**Search among crystals of space group Cm that contain selenium for a crystal with a given band gap**

Among 9 crystals of space group Cm that contain selenium, a crystal with a band gap of 0.80 eV, within 0.04 eV, was sought. Candidates were calculated one after another using r2SCAN in VASP. Before these calculations, the structures had been relaxed with r2SCAN+rVV10.

For each candidate, the mean atomic mass was known beforehand:

| candidate | mean atomic mass (u) |
|---|---|
| Au3AsSeS2 | 115.6 |
| Sb3AsSeS2 | 83.3 |
| Al3AsSeS2 | 42.7 |
| Ga3AsSeS2 | 61.0 |
| Mo4Te7Se | 113.0 |
| MoTeSe | 100.8 |
| Ge2Sb4Te5Se3 | 107.7 |
| W3Te5Se | 140.9 |
| Tl3AsSeS2 | 118.7 |

In earlier results for crystals of space group Cm that contain selenium, a larger band gap was mostly found where the mean atomic mass was higher. This trend guided the search.

1. Ga3AsSeS2 was calculated first and gave 0.34 eV.
2. Since the last result fell short of the target, MoTeSe was tried next, as its mean atomic mass of 100.8 u was higher. It gave 0.81 eV.

The target was met by MoTeSe, at 0.81 eV, after two runs in total.